## Finding the biaxial strain in the (001) plane that gives Pb4Bi4Te5Se5 (Pm) the wanted minimum direct gap

Using r2SCAN in VASP, we look for the biaxial strain in the (001) plane at which the minimum direct gap of Pb4Bi4Te5Se5 (Pm) equals 0.82 eV to within 0.01 eV. Keep in mind that the geometries come from an r2SCAN+rVV10 relaxation carried out beforehand. Keep in mind that calculations are available only at 0, +0.8, +1.6 and +2.4 %, so the answer has to be one of these settings.

A first run at 0 % gives 0.87 eV.

Result of the first run, at an extreme setting: too high. Settings on one side are therefore excluded, and +1.6 % is run next. It gives 0.76 eV.

A linear estimate from the last two points puts the target near +0.73 %. We take the closest setting, +0.8 %, and obtain 0.82 eV.

This is within the tolerance, so the search stops here.